Among 11 crystals that contain phosphorus, one with a formation energy of −0.33 eV/atom within 0.06 eV/atom is sought. Candidates are calculated one after another using PBEsol in VASP. The candidates and their previously known mean atomic mass are as follows.

| candidate | mean atomic mass (u) |
|---|---|
| AlBP2 (Cm) | 25 |
| Ga3InP4 (I-42m) | 56 |
| Al2In4Sb4PN (P-4m2) | 87 |
| ErScP2O8 (I-4m2) | 34 |
| Au2SiSbP (Amm2) | 115 |
| Al3GaPN3 (Cm) | 28 |
| AlInP2 (F-43m) | 51 |
| AlIn3As3P (Amm2) | 78 |
| Na3P2NO6 (Imm2) | 20 |
| TaNbV2P4 (Cm) | 62 |
| Al4GaInAs2P4 (C2) | 47 |

Earlier calculations on crystals that contain phosphorus indicate that mean atomic mass and formation energy mostly rise together: a higher mean atomic mass usually accompanies a higher formation energy. The candidates are chosen accordingly.

The first candidate is Al3GaPN3, with a formation energy of −0.89 eV/atom.

As the result falls short of the target, the next candidate has a higher mean atomic mass. This is Al4GaInAs2P4, at 47 u, which gives −0.44 eV/atom.

The last two results, taken on a straight line, point to a mean atomic mass of about 52 u. The closest remaining crystal, AlInP2 with 51 u, gives −0.36 eV/atom.

The result matches the target of −0.33 eV/atom within the tolerance, so this is the crystal that was looked for.